At which biaxial strain in the (11-20) plane does the band gap of ScInN2 (R-3m) come to 1.536 eV, within 0.030 eV? We answer this with calculations using PBEsol in the unnamed plane-wave code. The settings available for the runs were 0, +1, +2 and +3 %, and no others.

We start at +2 %, which gives 1.592 eV.

The value is above the target. With only one run we cannot tell which direction helps, so we try +3 % as well, which gives 1.459 eV.

Neither +2 % nor +3 % brings the result within the tolerance, although the target of 1.536 eV lies between the two, and no setting sits between them. The best we can do is +2 %, which gives 1.592 eV. Drawing a straight line between the two results, the target would be reached at about +2.4 %.